For HgPbTe2 (R-3m), the aim is a volume per atom of 29.252 Å³, within 0.100 Å³, and the quantity to be varied is the pressure. The calculations were carried out at the PBEsol level in VASP. Calculations are, however, available only at 0, 1, 2 and 3 GPa, so the answer must be drawn from these settings alone.

Starting at 3 GPa, one obtains 28.517 Å³. It is known that pressure lowers the volume per atom. As the result obtained so far is too low, the search moves accordingly to 2 GPa, where the value is 28.981 Å³. On a linear estimate, the target should be met at approximately 1.4 GPa. The closest setting on offer is 1 GPa, and there the result is 29.492 Å³. Although the target of 29.252 Å³ is bracketed by the results for 1 GPa and 2 GPa, two neighbouring settings, it is not matched within the tolerance by either. The best available is 1 GPa, at 29.492 Å³. A linear estimate places the target at about 1.5 GPa.